At which biaxial strain in the (001) plane does the density of Si2GeC (P-4m2) reach 4.104 g/cm³, to within 0.009 g/cm³? Calculations with LDA in Quantum ESPRESSO can answer that. Runs are possible at -2, -1, 0, +1 and +2 %, and at no other settings.

The search opens at +1 %, with a result of 3.967 g/cm³. It is well established that stretching a crystal usually lowers its density. Given that the current value is too low, 0 % is the natural next choice, and it yields 4.015 g/cm³. Drawing a straight line through the last two results points to roughly −1.9 %. The closest setting on offer, −2 %, yields 4.108 g/cm³. That meets the target within the tolerance, so no further runs are needed.